### Which biaxial strain in the (001) plane gives Mg2ZnCdO4 (P4/mmm) the density we want?

For Mg2ZnCdO4 (P4/mmm), the aim is a density of 5.606 g/cm³, within 0.020 g/cm³. The question is what biaxial strain in the (001) plane gets there, and SevenNet-l3i5 calculations in SevenNet answer it. Runs are possible at -3, -1.5, 0, +1.5 and +3 %, and at no other settings.

The search opens at 0 %, with a result of 5.455 g/cm³. It is well established that stretching a crystal usually lowers its density. Given that the current value is too low, -1.5 % is the natural next choice, and it yields 5.538 g/cm³. A linear estimate puts the target at about -2.7 %. With -3 % as the closest available setting, the calculation returns 5.619 g/cm³. This lands close enough to the target of 5.606 g/cm³, and the search stops there.